We searched 11 films with (001) faces for a maximum atomic spin moment of 1.95 μB (tolerance 0.10 μB), calculating one candidate after another with PBEsol in GPAW 26.7.0. The geometries used here come from an earlier relaxation with PBE. Earlier calculations give the density of states near the Fermi level of each candidate:

```
candidate         crystal structure                     film  DOS within 0.2 eV of the Fermi level (states/eV per atom)
Ti4PtSi3(001)                     –  10 Å, Pt at the surface                                                      0.985
Ni(001)                         fcc                    8.8 Å                                                      1.757
Co2Pd3(001)                       –  10 Å, Co at the surface                                                      1.305
Fe(001)                           –   9 Å, Fe at the surface                                                      0.885
Ni2WMo(001)                       –   11 Å, W at the surface                                                      1.546
Fe3Co2(001)                       –   9 Å, Co at the surface                                                      1.462
Co(001)                       Fd-3m                    6.0 Å                                                      1.373
Fe2NiO3(001)                      –  13 Å, Fe at the surface                                                      0.729
FeB(001)                       Pnma                    6.0 Å                                                      0.627
Ga2FeCo3As2(001)                  –   9 Å, Fe at the surface                                                      0.918
Fe3Cu2(001)                       –   9 Å, Cu at the surface                                                      0.813
```

Earlier results for films with (001) faces suggest that the maximum atomic spin moment is mostly smaller where the density of states near the Fermi level is higher, and the search uses this as a guide.

The first candidate is Fe2NiO3(001), with a maximum atomic spin moment of 3.59 μB. Too high. A higher density of states near the Fermi level should help, so Co2Pd3(001) (1.305 states/eV per atom) comes next, giving 2.07 μB. The last two results, taken on a straight line, point to a density of states near the Fermi level near 1.350 states/eV per atom. Next is Co(001), closest at 1.373 states/eV per atom. It gives 1.86 μB. This is the crystal sought, so the search ends here.